We look for the pressure that brings the mean nearest-neighbour distance of Mg2ZnCdS4 (P4mm) to 2.5405 Å, within 0.0020 Å, using PET-OMAD-S calculations in UPET. Only the settings 0, 1.5, 3 and 4.5 GPa are available for runs.

First run: 0 GPa, giving 2.5558 Å.

3 GPa is chosen next, because the value is too high and pressure usually brings the atoms closer together. It gives 2.5284 Å.

A linear estimate from the last two runs gives about 1.7 GPa. The next run uses the nearest setting, 1.5 GPa, and gives 2.5414 Å.

The target 2.5405 Å is met within the tolerance, and the search ends.